Picking one of the films that contain titanium by its density of states near the Fermi level

Our candidates are 12 films that contain titanium. The goal is a density of states near the Fermi level of 0.668 states/eV per atom, within 0.010 states/eV per atom. Each calculation uses PBEsol in the unnamed code and covers one crystal.

From earlier calculations, each candidate has a known mean nearest-neighbour distance. The table collects them.

| candidate | crystal structure | film | mean nearest-neighbour distance (Å) |
|---|---|---|---|
| Ti2CN(10-10) | R-3m | 5.2 Å | 1.944 |
| LaTiO3(100) | Pnma | 5.6 Å | 2.001 |
| HfTi3B2C2(100) | – | 9 Å, Hf at the surface | 2.016 |
| TiNbO4(100) | Cmmm | 13.2 Å | 1.906 |
| TiAl2W3C2(11-20) | P3m1 | 6.0 Å | 2.197 |
| Ti2VSi2Ge(010) | – | 9 Å, V at the surface | 2.534 |
| ZrTiNbN3(11-20) | P3m1 | 7.7 Å | 2.058 |
| TiVC2(110) | P4/mmm | 4.2 Å | 2.042 |
| ZrHfTi2Si4(100) | – | 10 Å, Hf at the surface | 2.551 |
| Ti2Nb2SO7(100) | – | 13 Å, S at the surface | 1.971 |
| TiCoGe(10-10) | P-62m | 15.8 Å | 2.428 |
| Ti3AlN4(11-20) | P3m1 | 6.4 Å | 1.876 |

Earlier results for films that contain titanium show that those with a larger mean nearest-neighbour distance mostly have a higher density of states near the Fermi level. We use this to guide the choice. First up is Ti2CN(10-10), with a density of states near the Fermi level of 0.641 states/eV per atom. That is too low. So next we pick a crystal with a larger mean nearest-neighbour distance: LaTiO3(100), at 2.001 Å. It gives 0.532 states/eV per atom. This is further from the target than before, even though LaTiO3(100) was chosen by the rule of thumb. Clearly the mean nearest-neighbour distance is not the only thing that matters. We keep going. We are below the target. So we look for a larger mean nearest-neighbour distance. TiAl2W3C2(11-20), at 2.197 Å, gives 0.665 states/eV per atom. The search is over after three runs: this crystal is the one we were looking for.